### Target mean nearest-neighbour distance of HfB2 (P6/mmm): search over the thickness of a film with (11-20) faces

We search for the thickness of a film with (11-20) faces that gives HfB2 (P6/mmm) a mean nearest-neighbour distance of 1.995 Å within 0.001 Å. The mean nearest-neighbour distance is calculated with PET-OMAD-S in UPET. Only the settings 4.7, 6.3, 7.8 and 9.4 Å are available for calculation.

Run 1 is at 4.7 Å and gives 1.984 Å. At the starting setting, which lies at one end of the range, the value came out too low. All remaining candidates lie on one side of this setting. Of these, 6.3 Å was run next. Its result is 1.985 Å. The direction was right, but the step was short. At 9.4 Å, further on, the result is 2.003 Å. The runs at 6.3 Å and 9.4 Å lie on either side of the target. The next run, at 7.8 Å, gives 1.995 Å. The target is met within the tolerance. The search ends with this run.

All runs described above are collected in the following table in chronological order.

```json
[
  {"thickness (Å)": 4.7, "mean nearest-neighbour distance (Å)": 1.984},
  {"thickness (Å)": 6.3, "mean nearest-neighbour distance (Å)": 1.985},
  {"thickness (Å)": 9.4, "mean nearest-neighbour distance (Å)": 2.003},
  {"thickness (Å)": 7.8, "mean nearest-neighbour distance (Å)": 1.995}
]
```